### Finding the biaxial strain in the (001) plane that gives ZnNi (P4/mmm) a chosen density

The biaxial strain in the (001) plane is varied for ZnNi (P4/mmm). The aim is a density of 9.069 g/cm³, with a tolerance of 0.008 g/cm³. UPET computes each run with PET-OMAD-S. Only the following settings can be computed: -2.4, -1.6, -0.8 and 0 %.

The first run is at 0 %. It gives 8.971 g/cm³. The value so far is too low. We know that stretching a crystal usually lowers its density. The next setting is therefore -0.8 %. It gives 9.016 g/cm³. A linear estimate puts the target at about -1.74 %. The closest setting we can use is -1.6 %. This yields 9.048 g/cm³. From the last two runs, a straight line gives about -2.13 %. We take -2.4 %, the nearest setting. It returns 9.087 g/cm³. The search ends without a match. Neighbouring settings -2.4 % and -1.6 % bracket the target 9.069 g/cm³. Both results lie outside the tolerance. Setting -2.4 % comes closest, with 9.087 g/cm³. Interpolating between the two gives about -2.03 %.